Calculations with PET-OMat-S in UPET are used to find out which share of Ge replaced by Si brings the volume per atom of PdPtGe (Pm) to 15.445 Å³, to within 0.050 Å³. Only a fixed set of settings is available for the runs, namely 0, 33.3, 66.7 and 100 %.

The search starts at 66.7 %, where the result is 15.003 Å³. This is too low, and one run alone does not show which way to go, so a second run is made at 0 %. It gives 15.715 Å³. Following a straight line through the last two points, the target should be reached at about 25 %. At 33.3 %, the closest setting available, the result is 15.435 Å³. This meets the target of 15.445 Å³ within the tolerance, and the search ends.